How biaxial strain in the (001) plane controls the volume per atom of LaAl2BiO6 (P4_2/mcm)

The task: find the biaxial strain in the (001) plane at which the volume per atom of LaAl2BiO6 (P4_2/mcm) comes to 10.694 Å³, within 0.020 Å³. The runs use PET-OMat-S in UPET 0.3.1. We may pick from -3, -2, -1 and 0 %. No other setting can be run.

At 0 %, the first run gives 11.063 Å³. We know that stretching a crystal usually gives it more volume. The current value is too high. This points to -1 % as the next setting. The result is 10.937 Å³. Next comes a linear estimate. The last two runs point to about -2.9 %. At -3 %, the closest setting, the result is 10.694 Å³. The result matches 10.694 Å³ within the tolerance. We stop here.